Finding the share of Se replaced by S at which W3TeSe5 (single layer) reaches a wanted lattice parameter a

For W3TeSe5 (single layer), we ask which share of Se replaced by S gives a lattice parameter a of 3.2863 Å, with a tolerance of 0.0060 Å, and answer it with r2SCAN runs in VASP. Runs can be performed at 0, 40, 60, 80 and 100 %, but not at any intermediate setting.

The first calculation, at 40 %, yields 3.3112 Å.

That is above the target. A second run, at 80 %, gives 3.2657 Å and shows the direction.

By a linear estimate the target lies near 62 %. The nearest setting we can use is 60 %, which gives 3.2876 Å.

The result falls within the tolerance, and no further runs are needed.